## The uniaxial strain along z that brings Cu (fcc) to the wanted volume per atom

The task is to find the uniaxial strain along z at which Cu (fcc) has a volume per atom of 11.09 Å³, within 0.02 Å³. I use PBEsol calculations in the unnamed plane-wave code for it. I can run the calculations at -3, -2, -1.5, -1, -0.5, 0, +0.5, +1, +1.5, +2, +2.5 and +3 % and at no other settings.

I start at 0 % and get 11.32 Å³.

The value so far is too high. Since stretching a crystal usually gives it more volume, I move to -0.5 %, which gives 11.26 Å³.

A straight line through the last two runs reaches the target at about -1.92 %. The nearest setting available is -2 %, and it gives 11.09 Å³.

This lies within the tolerance, so I stop the search.